The question is at which share of O replaced by S the lattice parameter b of Y2O3 (Pbcn) comes to 6.28 Å, within 0.05 Å. The runs use PBEsol in the unnamed plane-wave code. Calculations can be done at 0, 16.7, 50, 83.3 and 100 % and at no other setting.

First run at 100 %. Result: 6.81 Å. The value from the first run is too high. That run used an extreme setting, so only one direction is left. We take 83.3 % next. The result is 6.47 Å. The direction was right. The next run is at 50 %, further along. Result: 6.26 Å. This lies within the tolerance. The search is complete after three runs. An interpolation between runs gives about 53.2 % for exactly 6.28 Å.